## Adjusting biaxial strain in the (001) plane to reach a set density for Li3Sb (Fm-3m)

This section looks for the biaxial strain in the (001) plane at which the density of Li3Sb (Fm-3m) is 3.46 g/cm³, within 0.01 g/cm³. All runs use PBEsol in Quantum ESPRESSO. The accessible settings are limited to -1.6, -0.8, 0, +0.8 and +1.6 %, and no intermediate values can be run.

The search starts at -1.6 %, which gives 3.51 g/cm³. Because stretching a crystal usually lowers its density, a value that is too high indicates which side to search next. The choice is -0.8 %, giving 3.49 g/cm³. Since the last step was too small, the next run goes further, to 0 %, and gives 3.46 g/cm³. This meets the target of 3.46 g/cm³ within the tolerance, and no further runs are needed after three runs.

All runs described above are listed below in the order in which they were made.

| strain (%) | density (g/cm³) |
|---|---|
| -1.6 | 3.51 |
| -0.8 | 3.49 |
| 0 | 3.46 |